We look for the pressure at which ZnCdSn2O4 (Imm2) has a volume per atom of 14.2 Å³, within 0.1 Å³. The runs use LDA in CP2K. Calculations exist for 0, 1.5, 3 and 6 GPa and for no other settings.

We start at 0 GPa. The result is 16.0 Å³. The value so far is too high. Since pressure lowers the volume per atom, the next setting is 1.5 GPa. It gives 15.3 Å³. A straight line through the last two runs reaches the target near 3.9 GPa. The closest available setting is 3 GPa, which gives 14.8 Å³. The linear estimate is about 4.8 GPa. We use 6 GPa, the nearest setting, and obtain 14.1 Å³. That matches 14.2 Å³ within the tolerance, and the search is done.